### Matching a target density within crystals that contain platinum

Problem: which of 8 crystals that contain platinum has a density of 19.164 g/cm³, within 0.200 g/cm³? The density is calculated with EAM in LAMMPS, one candidate at a time. Already available for every candidate is its mean atomic mass:

```
candidate,structure,mean atomic mass (u)
AgAuPt3,P-1,178.0
Fe6CoPt5,P4/mmm,114.1
Fe2Ni2PdPt3,Pmm2,115.1
Fe2CoPt,Pmmm,91.4
Al2Cu3Pt3,R-3m,103.7
Co2NiPt,C2/m,92.9
PdPt,Imm2,150.8
FeNi2Pt,P2/m,92.1
```

Earlier results for crystals that contain platinum show that those with a higher mean atomic mass mostly have a higher density. This guides the choice of the next candidate.

1. The search begins with Fe6CoPt5, which gives 15.146 g/cm³.
2. To bring the value up, PdPt is taken next, since its mean atomic mass is higher (150.8 u). The result is 16.967 g/cm³.
3. Below the target: a higher mean atomic mass is needed, and AgAuPt3, at 178.0 u, gives 19.167 g/cm³.

Match found. The search is complete after three runs.